Here, 12 crystals of space group Pm-3m are candidates, and the task is to find one whose density is 6.42 g/cm³, within 0.20 g/cm³. Density is calculated for each in turn with PBE+SOC in the unnamed code. Known values of mean atomic mass for all candidates are as follows.

```
candidate  mean atomic mass (u)
Bi                       208.98
As                        74.92
Eu                       151.96
Cd3HgO4                   75.23
Sn                       118.71
Pb                       207.20
Ga                        69.72
Ag                       107.87
Au                       196.97
Cd                       112.41
Ge                        72.63
Sb                       121.76
```

Among crystals of space group Pm-3m, a higher mean atomic mass has mostly gone with a higher density in earlier results. The search uses this as a guide.

The first candidate is Ga, with a density of 5.74 g/cm³. Too low. Next comes Cd3HgO4, whose mean atomic mass is higher at 75.23 u, and it gives 8.99 g/cm³. Too high. Next comes Ge, whose mean atomic mass is lower at 72.63 u, and it gives 6.06 g/cm³. As follows, as its mean atomic mass of 74.92 u is higher and the last result was too low. The result is 6.12 g/cm³. After four runs, no crystal matching the target of 6.42 g/cm³ was found. The results and the search rule place the required mean atomic mass between 74.92 u and 75.23 u. No remaining candidate lies in this interval. Closest so far: As, with 6.12 g/cm³.